### LaYAl2O6 (Imm2): finding the right pressure for a target lattice parameter b

Here's the question. At what pressure does the lattice parameter b of LaYAl2O6 (Imm2) reach 7.3511 Å, within 0.0070 Å? We answer it with PBEsol calculations in Quantum ESPRESSO. Runs are possible at 0, 3, 6, 9 and 12 GPa. That's the full list.

Let's begin at 12 GPa. We get 7.3224 Å. Our value is too low. Because pressure usually shortens the lattice parameters, the next step is 6 GPa. It gives 7.3915 Å.

Put a straight line through those two points. The target sits at roughly 9.5 GPa. We run 9 GPa, the nearest setting, and get 7.3557 Å. Close enough to 7.3511 Å. We can stop.

This table collects the runs we just went through, in order.

\begin{tabular}{lr}
\hline
pressure (GPa) & b (Å) \\
\hline
12 & 7.3224 \\
6 & 7.3915 \\
9 & 7.3557 \\
\hline
\end{tabular}